**Setting the mean nearest-neighbour distance of MoS2 (P6_3/mmc): a search over share of S replaced by Se**

Search over share of S replaced by Se for MoS2 (P6_3/mmc). Goal: mean nearest-neighbour distance 2.5379 Å ± 0.0070 Å. Each run uses rev-vdW-DF2 in VASP 6.6.1. The available settings are limited to 0, 25, 50, 75 and 100 %.

At 25 % the result is 2.4323 Å. Since the value is too low and a single run gives no direction, the next run is at 0 %. Result: 2.4093 Å. Moving the other way, to 75 %, gives 2.4978 Å. Not far enough yet. Continuing in the same direction to 100 %: 2.5395 Å. The target is 2.5379 Å, and this result is within tolerance. The search ends after four runs. Interpolating between the runs gives about 99.0 % for exactly 2.5379 Å.

The table gives every run in chronological order.

```
share replaced (%)  mean nearest-neighbour distance (Å)
25                                               2.4323
0                                                2.4093
75                                               2.4978
100                                              2.5395
```